Goal: find the biaxial strain in the (10-10) plane at which the density of Mg2AsI (P3m1) reaches 4.08 g/cm³, within 0.01 g/cm³. Calculations with PBEsol in GPAW 26.7.0 are used to answer this. Of all possible settings, only -2.25, -1.5, -0.75 and 0 % can be used in a run.

First run at 0 %: 3.94 g/cm³. Current result is too low, and stretching a crystal usually lowers its density. That points to -1.5 %, which comes out at 4.03 g/cm³.

Fitting a straight line to the last pair of runs points to about -2.33 %. At -2.25 %, the nearest setting on offer, the result is 4.07 g/cm³. Close enough to 4.08 g/cm³. Done after three runs.